For Fe2SiSn (P-6m2), which pressure brings the mean nearest-neighbour distance to 2.3854 Å, within 0.0020 Å? Each trial is a PBEsol calculation in GPAW. The available settings are 0, 3, 6 and 9 GPa. There are no runs at any other setting.

Starting point: 0 GPa, which gives 2.4133 Å. We know that pressure usually brings the atoms closer together. With the current value too high, that points to 3 GPa, and the run there gives 2.3981 Å. A linear estimate from the last two runs gives about 5.5 GPa. The closest available setting is 6 GPa, and it gives 2.3842 Å. This lies within the tolerance of the target, and the search is done.